# Finding the biaxial strain in the (001) plane that sets the static permittivity of CaO (rock salt)

At what biaxial strain in the (001) plane does the static permittivity of CaO (rock salt) reach 16.2, to within 0.2? We answer this with calculations using PBEsol+D4 in the unnamed plane-wave code. The settings at which a run can be made are 0, +1, +2 and +3 %, and none besides.

A first calculation at 0 % yields 15.3. With the first run made at a limit of the range and its value too low, settings on only one side are left for consideration. +2 % is selected next. The result is 17.6. A linear estimate from the last two runs puts the target at roughly +0.8 %. The nearest setting we can use is +1 %, and there the result is 16.2. This lies within the tolerance, so we are finished after three runs.